### Which pressure gives HgO (rock salt) the lattice parameter a we want?

I want the lattice parameter a of HgO (rock salt) to come to 4.73 Å, within 0.01 Å, and I search for the pressure that achieves this with PBEsol calculations in VASP 6.6.1. Keep in mind that the calculations cover just 0, 4, 8, 12 and 16 GPa. Values in between were not computed.

The first calculation is at 0 GPa. It gives 4.85 Å. The current result is too high. I use the fact that pressure usually shortens the lattice parameters to choose the side, and run 4 GPa. The result is 4.80 Å.

A straight line through the last two runs reaches the target at about 9.6 GPa. The nearest setting available is 8 GPa, and it gives 4.76 Å. Drawing a straight line through the last two results, I expect the target near 11.0 GPa. I run the closest available setting, 12 GPa, and get 4.73 Å. That is close enough to 4.73 Å, and the search ends.